The strain along [100] under uniaxial stress is sought at which Be2Ge2Pb (P4/nmm) has a mean nearest-neighbour distance of 2.523 Å, with a tolerance of 0.001 Å. Calculations with PET-OMAD-S in UPET decide the question. Runs can be performed at 0, +1.5, +3 and +4.5 %, and at no other setting.

Starting at +1.5 %, the result is 2.533 Å. The value is above the target. To find which way the setting must move, a second run is made at +3 %, which gives 2.528 Å. A straight line through the last two runs reaches the target at about +4.5 %. The nearest available setting is +4.5 %, which gives 2.523 Å. The deviation from 2.523 Å is within the tolerance. The search is complete after three runs.